Out of 8 crystals of space group P-62m that contain nitrogen, we want the one with a density of 12.7 g/cm³, within 0.3 g/cm³. Calculations use PBEsol in SIESTA 5.4.2 and treat one candidate at a time. The mean atomic mass is already known for every candidate and is listed below.

| candidate | mean atomic mass (u) |
|---|---|
| WN | 98.92 |
| VN | 32.47 |
| Ta2MoN3 | 83.31 |
| NbN | 53.46 |
| Ta2RuN3 | 84.17 |
| TaN | 97.48 |
| RuN | 57.54 |
| Ta2WN3 | 97.96 |

In earlier work on crystals of space group P-62m that contain nitrogen, crystals with a higher mean atomic mass mostly had a higher density. We rely on this trend, within crystals of space group P-62m that contain nitrogen, to pick the next candidate.

1. We start with VN and obtain 5.9 g/cm³.
2. As the value falls short of the target, the next candidate is chosen with a higher mean atomic mass. This is Ta2MoN3 (83.31 u), which yields 12.5 g/cm³.

This crystal matches the target of 12.7 g/cm³, and the search ends after two runs.